Among 12 crystals of space group Immm, I looked for one with a maximum zone-centre phonon frequency without LO shift of 350 cm⁻¹ (within 20 cm⁻¹), calculating the candidates one after another with PBEsol in VASP. From earlier calculations, the mean nearest-neighbour distance of each candidate is already known:

<table>
<tr><th>candidate</th><th>mean nearest-neighbour distance (Å)</th></tr>
<tr><td>Ti3SnO8</td><td>1.958</td></tr>
<tr><td>Sc4InN5</td><td>2.223</td></tr>
<tr><td>SrZn2O3</td><td>2.101</td></tr>
<tr><td>VPd2</td><td>2.662</td></tr>
<tr><td>Li2CuO2</td><td>1.933</td></tr>
<tr><td>Sr2CuO3</td><td>2.123</td></tr>
<tr><td>TaPd2</td><td>2.761</td></tr>
<tr><td>Rb2PtS2</td><td>2.756</td></tr>
<tr><td>ReW3</td><td>2.704</td></tr>
<tr><td>NbPt2</td><td>2.783</td></tr>
<tr><td>NbPd2</td><td>2.776</td></tr>
<tr><td>Na2PtS2</td><td>2.594</td></tr>
</table>

Since earlier results for crystals of space group Immm show that a larger mean nearest-neighbour distance mostly comes with a lower maximum zone-centre phonon frequency without LO shift, that relation is used to decide which candidate to try.

For the first candidate, SrZn2O3, the calculated maximum zone-centre phonon frequency without LO shift is 581 cm⁻¹. As the result lies above the target, the search continues with Na2PtS2, where the mean nearest-neighbour distance is larger at 2.594 Å, and obtains 354 cm⁻¹. This crystal fits the requirement, so no further candidates need to be checked.